The target was a Debye temperature of 487.75 K, within 20.00 K, and the candidates were 11 crystals that contain aluminium. I calculated them one at a time with SevenNet-0+D3(BJ) in SevenNet 0.13.0.

Each candidate's mean atomic mass was known in advance and is given here.

| candidate | structure | mean atomic mass (u) |
|---|---|---|
| CdAl2O4 | spinel | 33 |
| ZnAlAsSe | R3m | 62 |
| AlGaInN3 | Cc | 42 |
| Sc2AlGaO6 | Cm | 28 |
| ScAlIn2O6 | C2/m | 40 |
| AlGa3In2Sb6 | P3m1 | 100 |
| ScAlCu2O4 | C2/m | 33 |
| Al3InO6 | R3 | 29 |
| Al2BiAs | P-4m2 | 84 |
| Al2GaInO6 | Cm | 33 |
| AlGa3In2N6 | P31m | 46 |

I relied on a trend seen in earlier results for crystals that contain aluminium: a higher mean atomic mass mostly came with a lower Debye temperature.

The first candidate was ZnAlAsSe, and its Debye temperature came out as 281.61 K.

Too low, so I moved to a lower mean atomic mass and tried CdAl2O4, whose mean atomic mass is 33 u. The result was 497.35 K.

Since that was close enough to 487.75 K, this crystal was the one sought.